Search for a target maximum zone-centre phonon frequency without LO shift among crystals that contain molybdenum

This section identifies which of 12 crystals that contain molybdenum has a maximum zone-centre phonon frequency without LO shift of 625.2 cm⁻¹, within 20.0 cm⁻¹. The maximum zone-centre phonon frequency without LO shift is calculated for one candidate at a time with SevenNet-0 in SevenNet 0.13.0. The volume per atom of every candidate is known from earlier calculations and is given in the following table.

```
candidate        volume per atom (Å³)
CoMo15 (Pm-3m)                   15.6
Co2RhMo (P3m1)                   13.1
NbMo3 (P4/mmm)                   16.4
IrMoO5 (Amm2)                    13.7
CuIrWMo (Pmm2)                   14.5
Mo6C5 (C2/m)                     11.3
NiMo (WC type)                   13.4
HfTiMo2Si8 (P2)                  14.4
NbRh6Mo (P-6m2)                  14.7
Ta5MoC6 (C2/m)                   11.1
TiNbMoN3 (P3m1)                  10.3
MoB2 (P6_3/mmc)                   9.2
```

In earlier work on crystals that contain molybdenum, crystals with a larger volume per atom were mostly found to have a lower maximum zone-centre phonon frequency without LO shift. The search uses this tendency to select candidates.

Calculated first, HfTiMo2Si8 has a maximum zone-centre phonon frequency without LO shift of 340.4 cm⁻¹. A result below the target calls for a crystal with a smaller volume per atom. The next candidate, Mo6C5 (11.3 Å³), gives 616.1 cm⁻¹. This crystal thus meets the target of 625.2 cm⁻¹ within the tolerance and ends the search after two runs.